# Searching crystals that contain lead for a wanted bulk modulus

We search 13 crystals that contain lead for a bulk modulus of 113.9 GPa, within 3.0 GPa, using PET-OMat-S calculations in UPET 0.3.1, one candidate after another.

Before starting, look at the formation energy of the candidates, which earlier calculations provide:

| candidate | formation energy (eV/atom) |
|---|---|
| CuPbP2 (I-42d) | 0.1392 |
| Sn3PbSeS3 (P4/mmm) | -0.4428 |
| Ti6GaPb (P-6m2) | -0.1671 |
| Th3Co3SnPb2 (Amm2) | -0.3549 |
| Pb7Te2S5 (C2/m) | -0.4880 |
| Si2PbC3 (P6_3mc) | 0.5438 |
| Ca2PbN2 (I4/mmm) | -0.4324 |
| ThNiPb (P-62m) | -0.3691 |
| MgPb3Se4 (Pm-3m) | -0.6491 |
| Cd7Pb (P4/mmm) | 0.0241 |
| K2CuPbBr6 (Fm-3m) | -1.1537 |
| Cs2SnPbI6 (P4/m) | -1.1187 |
| Fe3Ge2Pb (P6/mmm) | 0.0437 |

To pick the next candidate, we use a trend seen in earlier results for crystals that contain lead: a higher formation energy mostly comes with a higher bulk modulus.

Starting with ThNiPb, the result is 92.3 GPa.

Since the result is too low, we pick a crystal with a higher formation energy, namely Ti6GaPb (-0.1671 eV/atom), and get 112.1 GPa.

Here the search ends, since this is the crystal we wanted.